The Debye temperature of SnP (rock salt) depends on the share of P replaced by As, and the task is to find the setting at which it equals 301.1 K within 4.0 K. All calculations use PET-OMAD-S in UPET 0.3.1. The calculations are possible at the settings 0, 25, 50, 75 and 100 % and at no others.

Starting at 50 %, the calculation returns 281.0 K. The result so far is too low, but with only one point the direction of change is not yet known. A second run at 75 % gives 261.9 K.

A straight line through the last two results reaches the target at about 24 %. The nearest available setting is 25 %, which gives 303.0 K. This is close enough to the target to end the search, which took three runs in total.